Screening crystals of space group P4/mmm for a given entropy at 298 K

The task is to find, among 13 crystals of space group P4/mmm, a crystal whose entropy at 298 K is 39.46 J/(K·mol of atoms) within 1.00 J/(K·mol of atoms). Calculations with PBEsol in Quantum ESPRESSO treat one candidate after another.

Previous calculations supply the following values of mean nearest-neighbour distance:

```json
[
  {"candidate": "SrAuO2", "mean nearest-neighbour distance (Å)": 2.25},
  {"candidate": "La2TeS", "mean nearest-neighbour distance (Å)": 3.07},
  {"candidate": "RbKBr2", "mean nearest-neighbour distance (Å)": 3.35},
  {"candidate": "TiNbH4", "mean nearest-neighbour distance (Å)": 1.91},
  {"candidate": "Mg2SeS", "mean nearest-neighbour distance (Å)": 2.66},
  {"candidate": "HfTaC2", "mean nearest-neighbour distance (Å)": 2.25},
  {"candidate": "Mg2AgAu", "mean nearest-neighbour distance (Å)": 2.83},
  {"candidate": "Mg4GeSn", "mean nearest-neighbour distance (Å)": 2.81},
  {"candidate": "HfTiC2", "mean nearest-neighbour distance (Å)": 2.23},
  {"candidate": "TaNbW2", "mean nearest-neighbour distance (Å)": 2.78},
  {"candidate": "YPbS2", "mean nearest-neighbour distance (Å)": 2.84},
  {"candidate": "NbAlIr2", "mean nearest-neighbour distance (Å)": 2.63},
  {"candidate": "SrCa", "mean nearest-neighbour distance (Å)": 4.02}
]
```

Previous work on crystals of space group P4/mmm shows that their mean nearest-neighbour distances and entropies at 298 K mostly increase together, which guides the selection.

We begin with Mg2SeS. Its entropy at 298 K comes out as 29.62 J/(K·mol of atoms). Too low. The next candidate should have a larger mean nearest-neighbour distance, so we take La2TeS (3.07 Å). Its result is 41.01 J/(K·mol of atoms). The last two results, joined by a straight line, reach the target at a mean nearest-neighbour distance of about 3.01 Å. Next comes YPbS2, the closest left at 2.84 Å, which gives 39.31 J/(K·mol of atoms). That settles the search: this crystal is the one wanted.